The question is which of 10 crystals that contain lead has a mean nearest-neighbour distance of 2.297 Å, within 0.030 Å. The mean nearest-neighbour distance is calculated with MACE-MPA-0 in MACE, for one candidate at a time. The table below lists the mean atomic mass of each candidate. These values are already known.

```
candidate,structure,mean atomic mass (u)
BaTi2PbO6,Pmm2,54
PbTiO3,Amm2,61
ZnCu2PbTe4,Aem2,114
Ge5Sn2Pb3,C2,122
GePb4C3,Amm2,117
Ge5Sn4Pb,R3m,105
BaCaPb2O6,P4/mmm,69
SnPb2Se4,Ama2,121
ScPbO3,cubic perovskite,60
ZrHf2NbPb4O12,I4/mmm,78
```

For crystals that contain lead, a higher mean atomic mass mostly goes with a larger mean nearest-neighbour distance. The search uses this as a guide.

1. The first candidate is Ge5Sn2Pb3. Its mean nearest-neighbour distance comes out as 2.692 Å.
2. Since this is too high, BaCaPb2O6 is chosen next. Its mean atomic mass, 69 u, is lower. It gives 2.309 Å.

This crystal fits. Two runs were made in all.